Search among 12 crystals of three elements for a maximum zone-centre phonon frequency without LO shift of 620.89 cm⁻¹, tolerance 20.00 cm⁻¹. Method: PET-OMat-S in UPET, one candidate per run.

Earlier calculations give the bulk modulus of each candidate:

| candidate | structure | bulk modulus (GPa) |
|---|---|---|
| CoIr2Si6 | Immm | 162.2 |
| ZrTi2N3 | Immm | 247.4 |
| Fe5Co3Pd2 | P4/mmm | 168.0 |
| Sr3BiP | P-6m2 | 24.5 |
| TiSiC2 | R3m | 172.0 |
| Ni2TeSe | P-3m1 | 101.4 |
| LaGa5Ir | P4/mmm | 79.8 |
| CrCoB8 | C2/m | 263.9 |
| Hf2TaC3 | Immm | 257.1 |
| BaCu2S3 | Cmcm | 43.0 |
| InAu2Sb3 | Imm2 | 55.3 |
| Nb2RuC | P6_3/mmc | 231.7 |

In earlier results for crystals of three elements, bulk modulus and maximum zone-centre phonon frequency without LO shift mostly rise together. A higher bulk modulus points to a higher maximum zone-centre phonon frequency without LO shift. The next candidate is picked on that basis. Start: CrCoB8, with a maximum zone-centre phonon frequency without LO shift of 921.96 cm⁻¹. Too high. Next is a crystal with a lower bulk modulus: CoIr2Si6, at 162.2 GPa. It gives 393.28 cm⁻¹. A linear estimate puts the target at about 206.0 GPa in bulk modulus. The nearest candidate left is Nb2RuC, with 231.7 GPa. Result: 623.71 cm⁻¹. The target was 620.89 cm⁻¹. This crystal meets it, so the search stops.